**Crystals of space group P31m: search by estimated Vickers hardness**

Problem: which of 10 crystals of space group P31m has an estimated Vickers hardness of 21 GPa within 1 GPa? The estimated Vickers hardness is calculated one candidate at a time with PET-MAD-S 1.6 in UPET 0.3.1.

The formation energy of each candidate is known from earlier calculations and is listed below.

\begin{tabular}{lr}
\hline
candidate & formation energy (eV/atom) \\
\hline
Al3Ga2InP6 & -0.5928 \\
Ga6AsN5 & -0.4684 \\
Al2Ga3InN6 & -0.8999 \\
Al5GaAs6 & -0.5759 \\
Al2GaB3N6 & -0.9422 \\
Al5GaSb6 & -0.2473 \\
Al3Ga2InSb6 & -0.2346 \\
Al5GaN6 & -1.4854 \\
Al3GaIn2P6 & -0.5587 \\
Al5GaP6 & -0.6942 \\
\hline
\end{tabular}

Among crystals of space group P31m, a higher formation energy has in earlier results mostly gone with a lower estimated Vickers hardness. The choice of candidates follows this rule.

1. The first run, on Al3GaIn2P6, yields 6 GPa.
2. Too low. Next: Al2GaB3N6, with a lower formation energy (−0.9422 eV/atom). Result: 21 GPa.

This crystal is the one sought, and the search ends after two runs.